This search concerns 10 crystals of space group F-43m, of which one with a transverse speed of sound within 0.1 km/s of 5.3 km/s is to be found. Each candidate is evaluated separately in tblite with GFN1-xTB. The mean nearest-neighbour distance of each candidate is known from earlier calculations and is listed below.

```json
[
  {"candidate": "Si4GePbN8", "mean nearest-neighbour distance (Å)": 1.9420},
  {"candidate": "Si7PbC8", "mean nearest-neighbour distance (Å)": 1.9498},
  {"candidate": "Si5SnN8", "mean nearest-neighbour distance (Å)": 1.8794},
  {"candidate": "ZrSi4GeN8", "mean nearest-neighbour distance (Å)": 1.9277},
  {"candidate": "MgZnGa4O8", "mean nearest-neighbour distance (Å)": 2.0394},
  {"candidate": "Al6GaBP8", "mean nearest-neighbour distance (Å)": 2.3169},
  {"candidate": "ZrSi5N8", "mean nearest-neighbour distance (Å)": 1.8916},
  {"candidate": "TiSi5N8", "mean nearest-neighbour distance (Å)": 1.8642},
  {"candidate": "MgGa4CdO8", "mean nearest-neighbour distance (Å)": 2.0481},
  {"candidate": "HfSi5N8", "mean nearest-neighbour distance (Å)": 1.8908}
]
```

The choice of candidates is guided by earlier results for crystals of space group F-43m, in which a larger mean nearest-neighbour distance mostly goes with a lower transverse speed of sound.

The search begins with ZrSi4GeN8, giving 4.5 km/s.

As the last result is too low, TiSi5N8, with a smaller mean nearest-neighbour distance (1.8642 Å), was calculated next and gave 5.9 km/s.

A straight line through the last two results put the target at a mean nearest-neighbour distance of about 1.8914 Å. Of the remaining candidates, ZrSi5N8 came nearest (1.8916 Å) and gave 4.8 km/s.

Joining the last two results by a straight line, the target corresponds to a mean nearest-neighbour distance of approximately 1.8791 Å. The calculation for Si5SnN8, the nearest remaining candidate at 1.8794 Å, gave 5.3 km/s.

The value falls within the tolerance, so the search was stopped at this crystal.